Finding a crystal with a target electronic permittivity among crystals that contain oxygen

This search targets an electronic permittivity of 2.61 (within 0.10) among 15 crystals that contain oxygen. I calculate candidates one by one with PBE in VASP 6.6.1.

The table gives the band gap of every candidate, as obtained in earlier calculations.

\begin{tabular}{lrr}
\hline
candidate & structure & band gap (eV) \\
\hline
Ca2SiCO6 & R32 & 3.8 \\
NaLiTa2O6 & P4/mmm & 2.3 \\
TiO2 & C222\_1 & 3.3 \\
Mg2TaAlO6 & Fm-3m & 1.6 \\
BiVO4 & I4\_1/amd & 2.6 \\
MgZn3O4 & Pm-3m & 1.0 \\
Hf3TiO8 & P-43m & 3.4 \\
RbIO3 & R3m & 2.8 \\
Li2NbAsO6 & R3 & 2.8 \\
TaSbO5 & Pm & 1.0 \\
K2TaNbO6 & R3m & 2.3 \\
SiP2O7 & P6\_3/m & 5.8 \\
MgCO3 & R-3c & 5.0 \\
ScInO3 & R3c & 2.7 \\
HfTeO4 & Cmmm & 1.4 \\
\hline
\end{tabular}

Among crystals that contain oxygen, a larger band gap has mostly gone with a lower electronic permittivity in earlier results, and I rely on this to choose among the candidates. I begin with MgCO3 and find an electronic permittivity of 2.74. With the result above the target, I move to SiP2O7, whose band gap of 5.8 eV is larger. The calculation gives 2.61. This crystal matches the target of 2.61 within the tolerance, so it is the one I was looking for. The search took two runs.